This study identifies, by calculation, the pressure required for the volume per atom of Al12CuIr3 (Pmm2) to equal 14.6 Å³ within 0.1 Å³. All runs use PBE as implemented in VASP. Runs are available exclusively at 0, 2.5, 5 and 10 GPa, and no intermediate settings were examined.

At 0 GPa, the first run returns 15.6 Å³. The present value is too high. Because pressure lowers the volume per atom, the appropriate next setting is 2.5 GPa, and this yields 15.3 Å³. A linear estimate based on the last two runs places the target near 8.3 GPa. The closest setting available is 10 GPa, which yields 14.6 Å³. The result agrees with 14.6 Å³ to within the tolerance, so the search ends here, after three runs in total.